Selecting from crystals that contain nickel by formation energy

Which of 10 crystals that contain nickel has a formation energy of −0.974 eV/atom, within 0.030 eV/atom? The formation energy is calculated with PBEsol in VASP, one candidate at a time.

For each candidate, the mean nearest-neighbour distance from earlier calculations is as follows.

| candidate | structure | mean nearest-neighbour distance (Å) |
|---|---|---|
| CaHfNi4Si4 | C2/m | 2.3769 |
| Ni8SiGe3 | Pmm2 | 2.3381 |
| Fe7CoNi5Pt | P4mm | 2.4789 |
| NiCu4AgSn2 | Pm | 2.6139 |
| Al5Fe2Ni3 | C2/m | 2.4373 |
| ZrNiPt2Ge4 | Pm | 2.4759 |
| Co7Ni | Fm-3m | 2.4474 |
| CeNi2B2C | I4/mmm | 1.8617 |
| NiSbO3 | P4mm | 1.9553 |
| Ni2MoSn | Heusler | 2.6207 |

Earlier results show a pattern for crystals that contain nickel. Those with a larger mean nearest-neighbour distance mostly also have a higher formation energy, which guides the next pick.

Calculated first, Al5Fe2Ni3 has a formation energy of −0.565 eV/atom.

Above the target. A smaller mean nearest-neighbour distance is tried with NiSbO3 (1.9553 Å), which gives −0.978 eV/atom.

This is the crystal the search was for, and no further candidate is checked.